Which share of S replaced by Se gives CuS2 (Pnnm) a mean nearest-neighbour distance of 2.3681 Å, to within 0.0100 Å? We find out by calculating with PBE in CP2K 2026.2. Here the calculations cover 0, 25, 50, 75 and 100 % and no other settings.

We begin with 25 %, which gives 2.2325 Å. We're below the target, but with a single run we can't tell which direction helps. So we run at 75 % and get 2.3694 Å. That falls inside the tolerance around the target, and we are done after two runs.